The question: at which pressure does the Fermi velocity of Mn (bcc) reach 3.066 ×10⁵ m/s, within 0.010 ×10⁵ m/s? Calculations with SCAN in VASP 6.6.1 answer it. Before these calculations, all structures had been relaxed with PBEsol. Only the settings 0, 3, 6 and 9 GPa are open to us.

The starting point is 0 GPa. There the value is 2.935 ×10⁵ m/s.

The first run used an extreme setting. Its value is too low. Only settings on one side remain. The next run uses 3 GPa. It gives 2.994 ×10⁵ m/s.

Draw a straight line through the last two results. It meets the target near 6.7 GPa. We run the nearest setting, 6 GPa, and get 3.065 ×10⁵ m/s.

This falls within the tolerance. No further runs are needed.